# The strain along [010] under uniaxial stress at which Pb3O4 (Pbam) attains a given mean nearest-neighbour distance

The task is to find the strain along [010] under uniaxial stress that brings the mean nearest-neighbour distance of Pb3O4 (Pbam) to 2.2424 Å, within 0.0006 Å, with PBEsol calculations in the unnamed code. No settings other than 0, +1.5, +3 and +4.5 % were accessible to the calculations.

Starting at 0 %, the result is 2.2384 Å. Since stretching a crystal usually moves its atoms apart and the present value is too low, +3 % is the natural next setting. It yields 2.2471 Å. By a linear estimate from the last two runs, the target lies at about +1.4 %. The nearest setting, +1.5 %, yields 2.2426 Å. With this value inside the tolerance, no further runs are needed.